For La3Al2FeO9 (P4/mmm), we search for the biaxial strain in the (001) plane at which the density equals 6.89 g/cm³ within 0.02 g/cm³. All runs use PET-OMat-S in UPET. Runs are possible at -3.6, -2.4, -1.2 and 0 %, and at no other setting.

The search begins at 0 %, which gives 6.61 g/cm³. We know that stretching a crystal usually lowers its density. With the current value too low, this points to -1.2 %, which yields 6.72 g/cm³.

Through the last two results, a straight line hits the target near -3.1 %. At -3.6 %, the nearest setting we can use, we get 6.93 g/cm³. The runs at -3.6 % and -1.2 % bracket the target. We try -2.4 % in between and obtain 6.83 g/cm³. We find no setting that satisfies the tolerance. The target 6.89 g/cm³ falls between the results of the adjacent settings -3.6 % and -2.4 %. The nearer one is -3.6 %, at 6.93 g/cm³, and a straight line through both results crosses the target at about -3.1 %.

The table lists every run described above, in the order in which we make them.

\begin{tabular}{lr}
\hline
strain (\%) & density (g/cm³) \\
\hline
0 & 6.61 \\
-1.2 & 6.72 \\
-3.6 & 6.93 \\
-2.4 & 6.83 \\
\hline
\end{tabular}